### Matching a chosen maximum zone-centre phonon frequency without LO shift within crystals of space group P-6m2

Aim: find among 14 crystals of space group P-6m2 one whose maximum zone-centre phonon frequency without LO shift is 319.34 cm⁻¹, within 10.00 cm⁻¹. Candidates are run one by one with rVV10 in the unnamed code.

From earlier work, the bulk modulus of each candidate is as follows.

```
candidate	bulk modulus (GPa)
GaBP2	49.6
NbW3Se8	50.5
GePbC2	55.9
TiMo3S8	55.0
TiMo3Te8	37.5
NbVS4	50.5
WMoTe4	40.4
TaNbS4	52.9
MoTeSe	45.1
PtMoTe4	36.9
TiMo3Se8	47.7
WMoSe4	50.6
NbSbSe4	38.2
NbFeS4	50.6
```

Earlier results for crystals of space group P-6m2 show that those with a higher bulk modulus mostly have a higher maximum zone-centre phonon frequency without LO shift, which guides the choice here. First up is TaNbS4, which gives 379.86 cm⁻¹. Above target, hence a candidate with a lower bulk modulus: GaBP2, with 49.6 GPa, giving 588.26 cm⁻¹. The rule of thumb fails for GaBP2, whose result is further off than before. So more than bulk modulus is at work here. Carrying on. As the result is above the target, the next candidate should have a lower bulk modulus. PtMoTe4, at 36.9 GPa, comes out at 252.67 cm⁻¹. A straight line through the last two results puts the target at a bulk modulus of about 39.4 GPa. Of those left, WMoTe4 (40.4 GPa) is nearest, and it gives 271.40 cm⁻¹. Below target, hence a candidate with a higher bulk modulus: MoTeSe, with 45.1 GPa, giving 315.92 cm⁻¹. That is the one. Five runs in all.